The question here is the biaxial strain in the (010) plane at which Mg2ZnO3 (Immm) attains an in-plane stress of -6.885 GPa, within 0.600 GPa, and it is answered by calculations with revPBE in SIESTA 5.4.2. Runs could be performed at -2, -1, +1 and +2 % and at no other settings.

To begin with, a run at +1 % gives 2.470 GPa. The value so far was too high. Since more stretching needs more tensile stress, the next run moved to -2 %, which gave -6.587 GPa. The result falls within the tolerance, which concluded the search.